## Crystals that contain titanium screened for a given maximum zone-centre phonon frequency without LO shift

The question was which of 10 crystals that contain titanium would give a maximum zone-centre phonon frequency without LO shift of 230 cm⁻¹, with a tolerance of 20 cm⁻¹. Candidates were calculated one after the other with PET-OMAD-S in UPET 0.3.1. The known mean atomic mass of each candidate is given below.

```
candidate   structure  mean atomic mass (u)
TiAl4          I4/mmm                    31
TiPtMo6          Pm-3                   102
Ti4CN3         P4/mmm                    31
K4TiSe4         P-43m                    58
CaTiO3            R-3                    27
Ti3Nb2N5       I4/mmm                    40
Ti3V3GaGe          R3                    55
Ti2CuRu        P4/mmm                    65
Ba2ZrTiTe6      P-3m1                   118
TiAgPd2       Heusler                    92
```

We used a trend seen in earlier results for crystals that contain titanium: a higher mean atomic mass mostly went with a lower maximum zone-centre phonon frequency without LO shift.

The search began with K4TiSe4. Its maximum zone-centre phonon frequency without LO shift was calculated as 333 cm⁻¹. That was too high, so a crystal with a higher mean atomic mass came next: Ti2CuRu, whose mean atomic mass was 65 u. It gave 315 cm⁻¹. From the last two results, a linear estimate pointed to a mean atomic mass of about 98 u. Among the remaining candidates, TiPtMo6 was closest, with 102 u, and its result was 275 cm⁻¹. Because the last result was too high, Ba2ZrTiTe6, with a higher mean atomic mass of 118 u, was calculated next and gave 243 cm⁻¹. This was the crystal we had been looking for, and the search ended there.